The question is which of 12 films with (100) faces has a minimum direct gap of 2.1 eV, within 0.1 eV. We calculate the minimum direct gap one candidate at a time with r2SCAN in VASP.

Here is the mean nearest-neighbour distance of each candidate, taken from earlier calculations:

| candidate | crystal structure | film | mean nearest-neighbour distance (Å) |
|---|---|---|---|
| AlInAs2(100) | Pmn2_1 | 6.2 Å | 2.486 |
| BPS4(100) | I-4 | 5.3 Å | 1.930 |
| HfSiO4(100) | P-42_1m | 9.0 Å | 1.728 |
| RbKS3(100) | Cmc2_1 | 14.7 Å | 2.525 |
| ZrSO(100) | P4/nmm | 7.2 Å | 2.290 |
| Mg4ZnO5(100) | C2/m | 8.6 Å | 1.957 |
| In3Sb2As(100) | I-4m2 | 4.5 Å | 2.703 |
| Sr2ZrTiO6(100) | I4/m | 5.6 Å | 2.016 |
| AlInAsP(100) | Pmn2_1 | 10.2 Å | 2.414 |
| InAlN2(100) | Pna2_1 | 8.6 Å | 1.891 |
| GeSnO4(100) | I-4m2 | 5.9 Å | 1.879 |
| GaB2N3(100) | Imm2 | 5.4 Å | 1.557 |

The choice is guided by earlier results for films with (100) faces, where a larger mean nearest-neighbour distance usually came with a smaller minimum direct gap. First up is AlInAsP(100), with a minimum direct gap of 1.4 eV. Since the value is too low, we try ZrSO(100), which has a smaller mean nearest-neighbour distance of 2.290 Å. Result: 2.2 eV. That matches the target of 2.1 eV, and the search ends with this crystal.